Suppose we want the effective electron mass of Te6Br2O11 (Cmcm) to be 1.01 mₑ, give or take 0.01 mₑ. What shear strain between [001] and [010] is needed? Calculations with r2SCAN, using the unnamed plane-wave code, will tell us. You cannot pick any setting you like, though. A run can be carried out at 0, +1.5, +3 and +4.5 % only.

A first run at 0 % returns 0.92 mₑ. As the first run was made at an end of the range and fell short, there is just one direction left to explore. Trying +3 % gives 0.96 mₑ. We moved in the right direction, but not by enough. The next run is further on, at +4.5 %, and gives 1.01 mₑ. This is within the tolerance, so we can stop. At +4.5 % we have 1.01 mₑ, after three runs in total.